We want the volume per atom of Si6GeSn (Cm) to come to 22.299 Å³, give or take 0.040 Å³, by changing the biaxial strain in the (010) plane. Each run is a calculation with PBE in GPAW. Only the following settings are available for runs: -0.8, 0, +0.8 and +1.6 %.

The first run, at 0 %, gives 22.576 Å³. Because stretching a crystal usually gives it more volume, a result that is too high points toward -0.8 %. Running at -0.8 %, we obtain 22.306 Å³. That is within the tolerance, and the search is complete.